## Finding the strain along [1-100] under uniaxial stress that gives GaS (R-3m) a set minimum direct gap

The question is which strain along [1-100] under uniaxial stress brings the minimum direct gap of GaS (R-3m) to 1.656 eV, within 0.020 eV. Each run uses LDA in SIESTA. Only the settings -3, -2, -1 and 0 % are available for runs.

A first calculation at 0 % yields 1.594 eV. The first run used the extreme setting and gave a value that is too low, so only settings on one side remain. The next is −1 %, which gives 1.690 eV. No setting meets the target of 1.656 eV. It lies between the results of the neighbouring settings −1 % and 0 %, but neither is within tolerance. The closest is −1 %, at 1.690 eV. A straight line between the two results reaches the target at about −0.6 %.